A prescribed in-plane stress for Au8SO3 (P-42m) and the biaxial strain in the (001) plane required to reach it

The biaxial strain in the (001) plane at which the in-plane stress of Au8SO3 (P-42m) attains 0.16 GPa, to within 0.03 GPa, is to be determined. For this purpose, calculations are carried out with PBEsol using VASP. The settings open to calculation are restricted to -1.6, -0.8, +0.8 and +1.6 %.

At -0.8 %, the first run yields -0.12 GPa.

The value obtained so far is too low. Since more stretching needs more tensile stress, the next run is made at +0.8 %, which gives 0.14 GPa. The tolerance is thereby met, and no further runs are needed.